Using CP2K with PBE, we look for the biaxial strain in the (001) plane at which the volume per atom of Hf2Ge (I4/mcm) comes to 20.0 Å³, to within 0.1 Å³. At settings other than -2.4, -1.2, 0, +1.2 and +2.4 %, no runs can be done.

At 0 %, the first run gives 19.6 Å³. Next is +1.2 %, chosen because stretching a crystal usually gives it more volume and the value so far is too low. It gives 20.0 Å³. Target reached: +1.2 % gives 20.0 Å³, close enough to 20.0 Å³, after two runs in all.